The question here is at which strain along [0001] under uniaxial stress the band gap of Mo2Te3Se (P3m1) reaches 0.627 eV, within 0.009 eV. We answer it with LDA calculations in GPAW 26.7.0. The structures used here come from an earlier relaxation with rev-vdW-DF2. The available settings are limited to -1.6, -0.8, 0, +0.8 and +1.6 %.

Our first try is at 0 %, which gives 0.547 eV. Too low so far. To see which way the value moves, we make a second run at +1.6 %, which gives 0.632 eV. The result falls within the tolerance, so the search is finished after two runs. Between the runs, the value would pass exactly 0.627 eV at about +1.506 %, judging by interpolation.